Which of 11 crystals that contain strontium reaches a volume per atom of 38.14 Å³, within 1.00 Å³? Each candidate is calculated in turn with PBEsol in GPAW. Already known for each candidate is the mean atomic mass, listed as follows.

| candidate | structure | mean atomic mass (u) |
|---|---|---|
| SrZnO2 | P4/mmm | 46.25 |
| Sr2FeNiO6 | P4/mmm | 38.58 |
| CsRbSr2I6 | P4/mmm | 115.50 |
| SrAl2InAs | P3m1 | 66.27 |
| SrAl2SnO6 | R32 | 35.63 |
| CsSrBrCl2 | P4mm | 74.27 |
| SrHfO3 | Cmcm | 62.82 |
| SrLi2Ga2 | I4/mmm | 48.19 |
| BaSrAs2O6 | Cm | 47.08 |
| Sr4Fe3WO12 | P4/mmm | 44.69 |
| BaSrF4 | R-3m | 50.16 |

For crystals that contain strontium, earlier results show that a higher mean atomic mass mostly goes with a larger volume per atom, and this guides the choice.

The first candidate is BaSrAs2O6, with a volume per atom of 14.42 Å³.

Since the result is too low, CsSrBrCl2 is taken next, with its higher mean atomic mass of 74.27 u. It gives 37.67 Å³.

The result meets the target of 38.14 Å³ within the tolerance, so this is the crystal sought.